We want to find the biaxial strain in the (100) plane at which MnGaGe (P4/nmm) has a maximum atomic spin moment of 1.988 μB, within 0.020 μB. The runs are done with PBE, using VASP. The calculations are limited to a fixed set of settings, namely -1, -0.5, 0, +0.5 and +1 %, and no values in between are available.

A first run at 0 % yields 2.095 μB. The result lies above the target, and one run alone does not tell us the direction. At -0.5 % we get 1.984 μB.

This result is within the tolerance, so the search is finished. An interpolation between the runs places exactly 1.988 μB at roughly -0.482 %.